**Tuning the ionisation energy of SnS2 (single layer) by biaxial strain in its plane**

For SnS2 (single layer), the biaxial strain in its plane is varied until the ionisation energy comes within 0.010 eV of 7.524 eV, with each setting calculated in VASP at the HSEsol level. Relaxed structures from PBEsol served as input for the calculations reported here. Runs are restricted to the settings 0, +1, +2 and +4 %.

A first calculation at 0 % yields 7.371 eV. Because the first run was placed at the end of the available range and its value was too low, the search is restricted to the settings on one side. The next run uses +1 %, and 7.450 eV is obtained. A straight line through the last two runs reaches the target at about +1.9 %. The nearest available setting, +2 %, is used next and gives 7.520 eV. The search therefore ends, the target of 7.524 eV having been reached within the tolerance after three runs.